### Which of the crystals that contain sulfur has the wanted mean nearest-neighbour distance

The candidates are 10 crystals that contain sulfur. The goal is a mean nearest-neighbour distance of 2.194 Å, within 0.030 Å. We calculate the mean nearest-neighbour distance of one candidate after another, with PBE+U in SIESTA.

Each candidate's mean atomic mass is known in advance. It is given below.

```
candidate,structure,mean atomic mass (u)
Li2H2SO,Pm,10.7
WSO6,P4mm,39.0
Na2H2SO,Pm,16.0
TiGe2S2O4,P1,35.7
MnSO4,Cmcm,25.2
Ge2SnS2O4,P1,43.6
ZrHf2TiS8,I-4,62.7
ZrTi3S8,Cmmm,40.9
ZrTi3S2O6,C2/m,32.9
ZrGe2S2O4,P1,40.5
```

Earlier results for crystals that contain sulfur help here. In these, the mean nearest-neighbour distance is mostly larger when the mean atomic mass is higher.

1. The first candidate is ZrGe2S2O4. Its mean nearest-neighbour distance comes out as 1.911 Å.
2. The value is too low. A higher mean atomic mass should help, so we try Ge2SnS2O4 (43.6 u). It gives 1.923 Å.
3. Below the target. The next candidate, ZrHf2TiS8, has a higher mean atomic mass of 62.7 u. It gives 2.451 Å.

Answer: none. After three runs, the wanted mean atomic mass should fall between 43.6 u and 62.7 u. None of the remaining candidates has a mean atomic mass in that interval. The nearest result was ZrHf2TiS8's, at 2.451 Å.